Setting the mean nearest-neighbour distance of CuF2 (P2_1/c) by adjusting the thickness of a film with (001) faces

At what thickness of a film with (001) faces does CuF2 (P2_1/c) reach a mean nearest-neighbour distance of 1.8822 Å, to within 0.0010 Å? Calculations with PBE in Quantum ESPRESSO 7.5 answer this. The runs are restricted to 4.7, 7, 9.4 and 11.7 Å. No other settings can be used.

We start at 4.7 Å, which gives 1.8773 Å.

With the first run at the end of the available range and its result too low, the search can only move one way. Next is 7 Å, which gives 1.8815 Å.

That is within the tolerance, and the search is complete.